The density of Ba3SrTa2O9 (P-3m1) is to be brought to 7.494 g/cm³, with a tolerance of 0.010 g/cm³, by varying the biaxial strain in the (0001) plane. All values are obtained from LDA calculations in VASP. Calculations can be carried out at the following settings only: -4.5, -3, -1.5 and 0 %.

A first run is made at 0 %, and a value of 7.432 g/cm³ is obtained. The next setting is fixed by the observation that stretching a crystal usually lowers its density. As the present value is too low, the run is made at -3 %. It gives 7.576 g/cm³. A straight line through the last two runs reaches the target at about -1.3 %. The nearest available setting is -1.5 %, which gives 7.492 g/cm³. This value is accepted, as it lies within the tolerance of the target.